Among 16 crystals of four elements, we search for a density of 5.524 g/cm³, with a tolerance of 0.300 g/cm³. The density is calculated for one candidate after another, with SevenNet-l3i5 in SevenNet 0.13.0.

For each candidate, the mean atomic mass is known in advance. The values are listed here.

| candidate | structure | mean atomic mass (u) |
|---|---|---|
| AlGaIn4N6 | Cm | 53.3 |
| TiNbPb2O6 | R3m | 65.1 |
| Hf2TiCrN4 | Pmm2 | 64.1 |
| ZrGe3Sn2O9 | P-3m1 | 46.0 |
| TlAg2AsO4 | I-42m | 69.9 |
| Li2AlNiO4 | C2/m | 20.4 |
| ZrSiN2O | Cc | 32.7 |
| DyBi2IO4 | P4/mmm | 96.4 |
| Ga3In3TeSe5 | Pm | 89.7 |
| Mg3Cd3SeS5 | P3m1 | 54.1 |
| Li2Al3CuO6 | C2/m | 21.2 |
| Ba2HfTiO6 | P4/mmm | 59.7 |
| Cu5Ag7Sn3Sb | Pmm2 | 96.9 |
| TaNbV2O10 | P4 | 38.3 |
| Sc2AsPO8 | I-4m2 | 27.0 |
| ZrHfCN | P2_1/m | 73.9 |

For crystals of four elements, earlier results show that the mean atomic mass and the density mostly rise together. So a higher mean atomic mass points to a higher density. I chose candidates with this in mind.

The search begins with DyBi2IO4. Its density is 8.447 g/cm³.

The value is too high, so the next crystal needs a lower mean atomic mass. We try TiNbPb2O6 (65.1 u) and get 8.139 g/cm³.

The result is above the target. The next candidate should have a lower mean atomic mass. We choose TaNbV2O10, at 38.3 u. It gives 4.553 g/cm³.

From the last two results, a straight line suggests a mean atomic mass near 45.6 u. We take ZrGe3Sn2O9, whose mean atomic mass is 46.0 u. The result is 5.420 g/cm³.

This is within the tolerance of the target. So this is the crystal we were looking for.